Which pressure gives PdPt5SiGe2 (Amm2) the mean nearest-neighbour distance we want

What pressure puts the mean nearest-neighbour distance of PdPt5SiGe2 (Amm2) at 2.4619 Å? Within 0.0009 Å is good enough. We try settings one by one with PET-OMAD-S in UPET. The choices are 0, 3, 6 and 9 GPa. Those are the only settings we can run.

At 3 GPa, the result is 2.4740 Å. That's our starting point.

So far the value is too high. We know that pressure usually brings the atoms closer together. So the next setting is 9 GPa. It gives 2.4617 Å.

This one is within the tolerance. So we are finished. It took two runs.